We want the lattice parameter a of W (bcc) at 3.15 Å, within 0.01 Å. Calculations with PBE in ABINIT 10.8.3 tell us which pressure achieves this. Runs are available at 0, 5, 10 and 20 GPa and at no other setting, so the answer must be one of these.

A first calculation at 0 GPa gives 3.19 Å. So far the result is too high. We know that pressure usually shortens the lattice parameters. This points us to 10 GPa, and the run there gives 3.15 Å. With this value inside the tolerance, the search is complete after two runs.